### Candidate search by band gap across crystals of space group I-4

Using VASP with PBEsol, 8 crystals of space group I-4 are screened one at a time for a band gap of 0.34 eV, within 0.04 eV. Earlier calculations give the volume per atom for every candidate, as listed below.

```
candidate   volume per atom (Å³)
MgIn2SnAs4                  27.9
MgCdSn2P4                   24.9
NbAsS4                      25.5
ZrHf2TiO8                   10.7
ScInAg2S4                   23.5
Ga2HgSe4                    25.3
CdCu2GeS4                   19.5
Cd4HgTe5                    34.3
```

As earlier results for crystals of space group I-4 show, a larger volume per atom usually means a smaller band gap. Candidates are chosen with this in mind.

1. A first calculation for MgIn2SnAs4 returns 0.00 eV.
2. The value is below target. A smaller volume per atom should help, so NbAsS4 (volume per atom 25.5 Å³) was run next and gives 0.33 eV.

Target of 0.34 eV met. This crystal is the one the search was after.